The target is a band gap of 0.557 eV for GaInCu2O4 (P-3m1), within 0.010 eV, and the setting to be found is the pressure. All runs use PBE in SIESTA 5.4.2. Before these calculations, the structures were relaxed with PBEsol. Only the settings 0, 3, 6, 9 and 12 GPa can be used for the calculations.

Starting at 12 GPa, the calculation gives 0.720 eV. The starting setting sat at the edge of what is available, and the value it produced is too high. That leaves only settings on one side. Running 9 GPa next gives 0.673 eV. Drawing a straight line through the last two results gives about 1.6 GPa for the target. The closest setting that can be run is 3 GPa. It gives 0.558 eV. This meets the tolerance, and no further runs are needed.